Tuning the band gap of CsPbBr3 (cubic perovskite) by share of Br replaced by I

Target: a band gap of 1.68 eV for CsPbBr3 (cubic perovskite), within 0.01 eV. Parameter: share of Br replaced by I. Method: r2SCAN in GPAW 26.7.0. Calculations are available only at the following settings: 0, 33.3, 66.7 and 100 %.

At 0 %, the calculated value is 1.99 eV. Starting from an end setting gave a result that is too high. The search therefore proceeds in the one direction left open, to 66.7 %, where the result is 1.70 eV. The target has not yet been reached in this direction, and 100 % is tried next. The result is 1.68 eV. This is within the tolerance, and the search ends.

All runs are summarised below in the order of execution.

```
share replaced (%)	band gap (eV)
0	1.99
66.7	1.70
100	1.68
```